Here the question is which of 9 barium vacancies gives a defect formation energy of 5.82 eV. A deviation of 0.20 eV is allowed. The defect formation energy is calculated candidate by candidate, using PET-OMat-S in UPET.

For each candidate, the outward shift of the neighbours has already been calculated. The values are collected below.

| candidate | crystal structure | defect | mean outward shift of neighbours (Å) |
|---|---|---|---|
| Ba2CuSeO2 | P4/mmm | Ba vacancy, cell of 23 atoms | 0.140 |
| Ba3Ca | P6_3/mmc | Ba vacancy, cell of 23 atoms | −0.031 |
| Ba3Sc2HfO9 | P-3m1 | Ba vacancy (site 1 of 2), cell of 29 atoms | 0.047 |
| Ba3CaCl4F4 | I4mm | Ba vacancy (site 1 of 2), cell of 23 atoms | 0.393 |
| Ba3ZrTi2O9 | Amm2 | Ba vacancy (site 1 of 2), cell of 29 atoms | 0.053 |
| BaPd2BiSb | Pmm2 | Ba vacancy (next to 6 Bi, 9 Pd and 3 Sb), cell of 29 atoms | −0.007 |
| Ba3MgTaNbO9 | P3m1 | Ba vacancy (site 2 of 3), cell of 29 atoms | 0.029 |
| Ba2LaTaCu2O8 | P4/mmm | Ba vacancy, cell of 27 atoms | 0.051 |
| BaNi2P4 | I4/mmm | Ba vacancy, cell of 27 atoms | −0.003 |

Earlier results cover barium vacancies. In them, the defect formation energy is mostly higher where the outward shift of the neighbours is larger. This helps decide which candidate to try.

The first calculation is for the Ba vacancy in Ba3Ca. It gives a defect formation energy of 0.81 eV. The result is below the target. A crystal with a larger outward shift of the neighbours is needed. The Ba vacancy in Ba2CuSeO2 has an outward shift of the neighbours of 0.140 Å, and it gives 5.81 eV. That is close enough to 5.82 eV. So this crystal is the answer. It took two runs.